Calculations with PBE in CP2K are used to find the thickness of a film with (111) faces that gives Ca2OsH6 (Fm-3m) an electron affinity of 1.10 eV, with a tolerance of 0.01 eV. Runs are available at 4.1, 8.3, 12.4 and 16.5 Å and at no intermediate or further settings.

A first run at 12.4 Å results in 1.06 eV.

Because the value is too low and one point does not give the direction, the next run is at 16.5 Å. The result is 1.10 eV. This meets the target within the tolerance. The search stops here, with two runs made in total.